Task: find which of 11 crystals of space group P3m1 that contain sulfur had an elastic constant C11 of 112.1 GPa, within 2.0 GPa. The elastic constant C11 was calculated with MACE-MPA-0 in MACE 0.3.16, one candidate at a time.

Earlier calculations had given the mean nearest-neighbour distance for every candidate. These values are listed below.

| candidate | mean nearest-neighbour distance (Å) |
|---|---|
| Mg2SeS | 2.504 |
| InAuS2 | 2.485 |
| MgSnPbS3 | 2.809 |
| Cu2SeS | 2.296 |
| ZnBeS2 | 2.176 |
| Mg3Hg5SeS7 | 2.542 |
| Mg6TeSe4S | 2.588 |
| Zn5BeTeS5 | 2.322 |
| Zn5HgSe3S3 | 2.428 |
| Zn6TeS5 | 2.376 |
| Zn2CdHgS4 | 2.432 |

Among crystals of space group P3m1 that contain sulfur, a larger mean nearest-neighbour distance had mostly gone with a lower elastic constant C11 in earlier results. The search was steered by this.

Run 1 was on ZnBeS2. The elastic constant C11 came to 128.9 GPa. Too high, so a crystal with a larger mean nearest-neighbour distance was taken next: Zn5BeTeS5 (mean nearest-neighbour distance 2.322 Å). It gave 113.4 GPa. The value fell within the tolerance, so the search ended with this crystal.